### Search among crystals that contain zirconium for a crystal with the wanted mean nearest-neighbour distance

The goal is a mean nearest-neighbour distance of 2.2599 Å, with a tolerance of 0.0200 Å. We go through 11 crystals that contain zirconium one at a time and calculate the mean nearest-neighbour distance with PBEsol in SIESTA 5.4.2.

We already know the mean atomic mass of each candidate. The values follow.

| candidate | mean atomic mass (u) |
|---|---|
| K2ZrSb2S6 (P-3) | 55 |
| ZrNiSi2Ge2 (F222) | 59 |
| ZrTaNb2N4 (P3m1) | 64 |
| ZrO2 (I4_1/amd) | 41 |
| SrZrZn4Sb4 (P2/m) | 93 |
| ZrCrN2 (P4/mmm) | 43 |
| BaSrZr2O6 (Fm-3m) | 50 |
| ZrCoSiGe (Pm) | 63 |
| ZrHf2TiSi4 (Pm) | 76 |
| SrCaZr2O6 (Pmm2) | 41 |
| ZrNiGe2 (P4/nmm) | 74 |

Among crystals that contain zirconium, a higher mean atomic mass mostly goes with a larger mean nearest-neighbour distance, according to earlier results. The search uses this to choose among the candidates.

First, we calculate ZrHf2TiSi4 and obtain 2.5526 Å.

To bring the result down toward the target, we choose a lower mean atomic mass: ZrNiSi2Ge2 with 59 u, giving 2.6657 Å.

The value for ZrNiSi2Ge2 departs from the target instead of approaching it, so the mean atomic mass alone does not guide the search reliably. Further candidates follow. Since the value is too high, the next choice is ZrO2, with a lower mean atomic mass of 41 u. The calculation returns 2.0697 Å.

A straight line through the last two results puts the target at a mean atomic mass of about 47 u. Of the remaining candidates, BaSrZr2O6 comes nearest (50 u) and gives 2.2530 Å.

With this result, the crystal matches the target, and the search finishes.